# Searching elemental crystals for a target elastic constant C44

The task is to find, among 11 elemental crystals, a crystal with an elastic constant C44 of 36.53 GPa, within 6.00 GPa. Each candidate is calculated in turn with PW91 in GPAW 26.7.0. Earlier work has given us the mean nearest-neighbour distance for all candidates, shown in the following table.

```
candidate	structure	mean nearest-neighbour distance (Å)
Ge	diamond	2.495
Fe	bcc	2.460
Ti	fcc	2.901
Sn	diamond	2.870
Ag	bcc	2.855
Si	diamond	2.369
Rh	fcc	2.717
Li	bcc	2.983
Mo	bcc	2.737
Ir	fcc	2.737
Ag	fcc	2.931
```

Earlier results for elemental crystals show that those with a larger mean nearest-neighbour distance mostly have a lower elastic constant C44. We use this to guide the choice. The search begins with Mo, which gives 97.32 GPa. That is too high, so the next candidate should have a larger mean nearest-neighbour distance: Ti, with 2.901 Å. It gives 58.60 GPa. Since the result is above the target, we pick a crystal with a larger mean nearest-neighbour distance, namely Li (2.983 Å). It gives 11.00 GPa. Linear estimate from the last two results: a mean nearest-neighbour distance of about 2.939 Å. The nearest remaining candidate is Ag (fcc), with 2.931 Å, and it gives 39.54 GPa. With this result within the tolerance, we have found our crystal after four runs in total.